# Crystals that contain sulfur screened for a target effective hole mass

One candidate at a time, SCAN calculations in VASP are used to find which of 14 crystals that contain sulfur reaches an effective hole mass of 0.52 mₑ, to within 0.03 mₑ. The calculations used structures previously relaxed with r2SCAN.

For reference, the band gap of each candidate, known from previous calculations, is tabulated here.

| candidate | band gap (eV) |
|---|---|
| ZnHgS2 (Cm) | 0.76 |
| CsLiMoS4 (F-43m) | 1.79 |
| Zn2CdS3 (I-4m2) | 2.07 |
| ZnCdSeS (P3m1) | 1.60 |
| Zn3SeS2 (Cm) | 2.22 |
| Al4CdAs4S (R3m) | 1.91 |
| NaAgH2S2 (Pm) | 2.02 |
| Mg5Te4S (I-4m2) | 2.73 |
| Cd4TeSe2S (P1) | 0.92 |
| Pb5TeSe2S2 (I-4m2) | 0.34 |
| ZnHgSeS (P3m1) | 0.50 |
| Mg2SeS (Cm) | 3.57 |
| TaSN (C2/m) | 1.28 |
| Cd2Ag4GeSnS8 (Pm) | 0.80 |

Among crystals that contain sulfur, earlier results indicate that a larger band gap mostly goes with a larger effective hole mass. The choice of candidates was guided by this. Starting with ZnCdSeS, an effective hole mass of 0.34 mₑ is obtained. This is too low, so a crystal with a larger band gap is taken next: Zn2CdS3, with 2.07 eV. It gives 0.39 mₑ. Linear estimate: band gap about 3.29 eV. The closest remaining candidate is Mg2SeS, at 3.57 eV. Result: 0.78 mₑ. The target corresponds, by a straight line through the two latest results, to a band gap of about 2.57 eV. Mg5Te4S is closest at 2.73 eV. It gives 0.52 mₑ. This result meets the target of 0.52 mₑ, so the crystal sought has been found, after four runs.